### ZrHfSe2O2 (Pmm2): pressure needed for a chosen maximum zone-centre phonon frequency without LO shift

Goal: find the pressure at which the maximum zone-centre phonon frequency without LO shift of ZrHfSe2O2 (Pmm2) reaches 578.8 cm⁻¹, within 5.0 cm⁻¹. Calculations with PBEsol in VASP 6.6.1 answer this. Possible settings: 0, 2.5, 5 and 10 GPa only.

Starting at 0 GPa: 474.1 cm⁻¹.
Result too low at the extreme setting used first. Only one side is left to try, starting with 5 GPa: 533.5 cm⁻¹.
By a straight line through the last two points, the target lies at about 8.8 GPa. The run at 10 GPa, the closest setting available, gives 581.2 cm⁻¹.
This is within the tolerance, so the search ends.